The aim is to find which of 11 crystals that contain silicon has a density of 13.4 g/cm³, within 0.3 g/cm³. The density is calculated for one candidate at a time with r2SCAN in VASP 6.6.1.

The candidates and their known mean atomic masses are listed in the table.

| candidate | mean atomic mass (u) |
|---|---|
| Co2Pt3Si10 (I4/mmm) | 65.60 |
| CoPdPt2Si4 (Pm) | 83.48 |
| MgSiN2 (R3m) | 20.10 |
| TaW3Si8 (Immm) | 79.76 |
| SnSiO4 (F-43m) | 35.13 |
| Si3SnO8 (Pmmm) | 27.58 |
| HfCoNiSi2 (Cmme) | 70.46 |
| Pt4SiGe3 (Pm) | 128.29 |
| HfTaSiC (R3m) | 99.88 |
| Hf3Si3P8 (C2) | 61.97 |
| TiSiSnO6 (P1) | 32.30 |

The next candidate was chosen using a trend from earlier results for crystals that contain silicon: a higher mean atomic mass mostly goes with a higher density.

The first candidate is HfCoNiSi2, and its density comes out as 8.9 g/cm³. The value lies below the target. The next candidate, HfTaSiC, has a higher mean atomic mass of 99.88 u and gives 11.3 g/cm³. A straight line through the last two results suggests a mean atomic mass near 125.62 u. Of those remaining, Pt4SiGe3 (128.29 u) is closest, and it gives 13.2 g/cm³. The search stopped here, since this crystal gives the required value within the tolerance.